Which of 10 crystals of four elements has a volume per atom of 15.4 Å³, within 0.8 Å³? The volume per atom is calculated for one candidate at a time with PET-OMat-S in UPET 0.3.1. For every candidate, the mean atomic mass is known in advance:

```json
[
  {"candidate": "Pt2Sn2SeS7", "structure": "Cm", "mean atomic mass (u)": 77.58},
  {"candidate": "Zn4CdSeS4", "structure": "R3m", "mean atomic mass (u)": 58.11},
  {"candidate": "AlGaNiRu", "structure": "P4mm", "mean atomic mass (u)": 64.12},
  {"candidate": "Co3PtSi2Sn2", "structure": "Pm", "mean atomic mass (u)": 83.18},
  {"candidate": "Nb2Cr2CN", "structure": "P2_1/m", "mean atomic mass (u)": 52.64},
  {"candidate": "Zr2HfSiO8", "structure": "I-4", "mean atomic mass (u)": 43.08},
  {"candidate": "Al3In5Sb6P2", "structure": "Pm", "mean atomic mass (u)": 90.47},
  {"candidate": "Ti2W2Si3Ge", "structure": "Pmm2", "mean atomic mass (u)": 77.54},
  {"candidate": "AlCo2Ni2Si7", "structure": "Fmm2", "mean atomic mass (u)": 38.24},
  {"candidate": "Mg2CdHgTe4", "structure": "Cm", "mean atomic mass (u)": 109.00}
]
```

The choice of candidate follows a pattern seen earlier for crystals of four elements. Where the mean atomic mass is higher, the volume per atom is mostly larger as well.

Starting with Nb2Cr2CN, we obtain a volume per atom of 11.6 Å³.

Too low. The next candidate should have a higher mean atomic mass, so we take AlGaNiRu (64.12 u). Its result is 13.0 Å³.

Based on a straight line through the last two values, the target lies at a mean atomic mass of approximately 83.80 u. The closest candidate not yet calculated is Co3PtSi2Sn2, at 83.18 u, and its result is 15.4 Å³.

The search stops here, since this crystal meets the requirement. It took three runs.